**Finding the pressure at which Cu (fcc) reaches a chosen change in volume per atom**

For Cu (fcc), the task is to find the pressure at which the change in volume per atom comes to -4.826 %, give or take 0.200 %. The runs were done with PET-MAD-S 1.6 in UPET. One thing to be aware of is that the setting cannot be varied freely. Runs are possible at 2.5, 5, 7.5 and 10 GPa and at no other values.

At 5 GPa, the starting point, the result is -3.458 %. The value is too high, but a single run cannot show which way the setting should change. A second run at 2.5 GPa gives -1.816 %. A linear estimate from the last two runs suggests 7.1 GPa. I ran the nearest available setting, 7.5 GPa, and got -4.949 %. That is within the tolerance, so the search stops here.